Which pressure gives SiGeO4 (P6_3) a lattice parameter c of 8.7941 Å? We accept any result within 0.0080 Å. To find out, we run WC calculations in GPAW. Keep in mind that only a few settings are available. They are 0, 3, 6, 9 and 12 GPa.

At 0 GPa, the first calculation yields 8.9616 Å. The current value is too high. Here the physics helps, since pressure usually shortens the lattice parameters. The next setting is therefore 3 GPa. It gives 8.9265 Å. From the last two runs, a linear estimate gives about 14.3 GPa. The nearest available setting is 12 GPa. It yields 8.7973 Å. The result is close enough to the target of 8.7941 Å. We can stop the search now.

The table below lists every run described above, in the order in which it was made.

```
pressure (GPa),c (Å)
0,8.9616
3,8.9265
12,8.7973
```